Calculations with r2SCAN in VASP determine at which pressure the minimum direct gap of NaLiMg2F6 (Amm2) reaches 8.569 eV within 0.040 eV. The accessible settings are limited to 0, 2.5, 5 and 10 GPa.

At 0 GPa, the first run yields 8.184 eV.

The first run, at the limit of the available settings, gave too low a value. Only the settings on one side are left, and 5 GPa is tried next: 8.594 eV.

This is within tolerance: 5 GPa gives 8.594 eV, found in two runs.

Between the runs, interpolation gives about 4.70 GPa for exactly 8.569 eV.